Search for the biaxial strain in the (110) plane that gives GaAs (zinc blende) the wanted band gap

Using SIESTA with PBEsol+D3, a series of runs for GaAs (zinc blende) was made to locate the biaxial strain in the (110) plane that gives a band gap of 0.360 eV to within 0.020 eV. Only the settings -1, 0, +1 and +2 % were accessible in the calculations.

Starting at 0 %, the calculation yields 0.556 eV. To see which way to move from a value that is too high, the setting is changed to -1 %, where the result is 0.614 eV.

That step led away from the target. On the other side, at +1 %, the value is 0.360 eV. The result meets the target of 0.360 eV within the tolerance, which ends the search.